Among 12 crystals of space group P4/mmm that contain oxygen, the aim was to find one with a volume per atom of 11.705 Å³ within 0.100 Å³. The volume per atom was calculated for one candidate at a time with PBEsol in VASP 6.6.1.

For all candidates, the mean atomic mass had been determined previously. The values are listed below.

| candidate | mean atomic mass (u) |
|---|---|
| BaZr3O6 | 51 |
| Ca2ZrTiO6 | 32 |
| Sr2LiAuO4 | 55 |
| Ca2TiMoO6 | 32 |
| Ba2Ca2Fe3HgO8 | 53 |
| Ti2AlBiO6 | 43 |
| Sr2IrSnO6 | 58 |
| Ba2SrPbO | 117 |
| K2TaSbO6 | 48 |
| Mg2ZrTiO6 | 28 |
| Ba4ZrHf2TiO12 | 62 |
| Sr2ZrTiO6 | 41 |

The choice was guided by earlier results for crystals of space group P4/mmm that contain oxygen, in which a higher mean atomic mass mostly went with a larger volume per atom.

A first calculation for K2TaSbO6 yielded a volume per atom of 12.628 Å³. The next candidate, Ti2AlBiO6, was chosen for its lower mean atomic mass of 43 u, because the previous value was too high. It gave 11.718 Å³. This crystal met the requirement, and the search ended after two runs.